My aim is a crystal among 8 crystals that contain aluminium with a Debye temperature of 255.24 K, give or take 6.00 K. I run PET-OMAD-S+D3(BJ) calculations in UPET for one candidate after another. The mean atomic mass of each candidate is already known and is listed below.

```
candidate       structure  mean atomic mass (u)
Al2AsP              P-4m2                    40
Al2In4B2Sb3As5         P1                    80
AlGaInP3               Cm                    51
Al2B2AsP3            Amm2                    30
Al3GaIn2As3P3          Cm                    58
Mg2AlAgS4           I-42m                    39
Al3In2As5            Imm2                    69
AlGaIn3As5             Cm                    82
```

Among crystals that contain aluminium, earlier results show that a higher mean atomic mass mostly goes with a lower Debye temperature. I let this guide which candidate to try.

The first calculation, for AlGaInP3, gives 366.40 K. The value is above the target. I therefore chose Al3In2As5, with its higher mean atomic mass of 69 u, and got 290.33 K. Drawing a straight line through the two latest results suggests a mean atomic mass of roughly 77 u. The closest remaining crystal is Al2In4B2Sb3As5, at 80 u, which yields 258.90 K. With this result, I have found the crystal I was looking for, after three runs.